For ZrO2 (I4_1/amd), the question is which strain along [001] under uniaxial stress brings the minimum direct gap to 4.185 eV, within 0.009 eV. Runs with WC in ABINIT 10.8.3 settle it. Only a discrete set of settings can be examined here, namely -1.5, 0, +1.5 and +3 %.

At 0 %, the starting point, the result is 4.120 eV.

The value is too low. Since one run alone does not show which way to go, we make a second at -1.5 %, which gives 4.062 eV.

A straight line through the last two runs reaches the target at about +1.7 %. The nearest setting available is +1.5 %, which gives 4.180 eV.

That is within the tolerance, and the search stops here.